Which pressure gives MgB2 (P6/mmm) a phonon-limited resistivity at 300 K of 5.74 μΩ cm, to within 0.10 μΩ cm? Calculations with r2SCAN in the unnamed plane-wave code are used to find out. Consider only 0, 5, 10 and 20 GPa, since runs at any other setting are not possible here.

The run at 0 GPa returns 6.57 μΩ cm. At the outermost setting the value is too high. The remaining candidates all lie on one side, and the next is 10 GPa. This run gives 5.04 μΩ cm. A straight line through the last two runs reaches the target at about 5.4 GPa. The nearest available setting is 5 GPa, which gives 5.69 μΩ cm. This meets the target of 5.74 μΩ cm within the tolerance. The search ends after three runs.